## A crystal with a set Debye temperature, chosen from crystals that contain nitrogen

The task is to find, among 11 crystals that contain nitrogen, a crystal whose Debye temperature lies within 20.00 K of 864.01 K. Candidates are calculated one after the other with PET-OMat-S+D3(BJ) in UPET.

For each candidate, the volume per atom is already known from earlier calculations and is given below.

```
candidate   structure  volume per atom (Å³)
Al2InAs2N       I-4m2                 19.03
GaIn2N3         I-4m2                 14.24
Zr3Si3N8         Imm2                 11.53
YSc3InN5           Cm                 12.17
YScGa2N4          I-4                 13.65
ScGaInN3         P2_1                 13.73
Sc6AlInN8        C2/m                 11.09
Si3N4           I-43d                  9.59
AlGa3In2N6         Cm                 12.63
Ga3InN4         P-4m2                 12.49
MgPbN2           R-3m                 12.41
```

Since earlier results for crystals that contain nitrogen show that those with a larger volume per atom mostly have a lower Debye temperature, the volume per atom of each candidate offered a guide to where its Debye temperature would lie.

The first candidate is YScGa2N4, and its Debye temperature comes out as 412.30 K. The result lies below the target. The next candidate therefore has a smaller volume per atom: Si3N4, at 9.59 Å³, which gives 1063.56 K. A straight line through the last two results puts the target at a volume per atom of about 10.83 Å³. Of the candidates left, Sc6AlInN8 comes nearest (11.09 Å³), and it gives 802.04 K. For reference, the volume per atom sought lies in the interval from 9.59 Å³ to 11.09 Å³, as follows from the results so far and the rule used to choose candidates. The untried candidates all lie outside this interval. The search therefore closes without a match, and the closest computed value is 802.04 K, for Sc6AlInN8.